# Adjusting pressure to reach a set density for In5Sb3As2 (R3m)

Question: at which pressure does the density of In5Sb3As2 (R3m) reach 5.61 g/cm³, within 0.01 g/cm³? Answered by calculations with PBEsol in SIESTA 5.4.2. Runs can be set up at 0, 0.5, 1 and 2 GPa. Intermediate settings are not possible.

Starting at 0 GPa, the result is 5.56 g/cm³.

Value too low at this point. Because pressure raises the density, the correction points toward 1 GPa. Run at 1 GPa: 5.67 g/cm³.

A linear estimate gives about 0.45 GPa. Run at 0.5 GPa, nearest possible: 5.61 g/cm³.

That meets the target 5.61 g/cm³ within tolerance. Search stopped after three runs.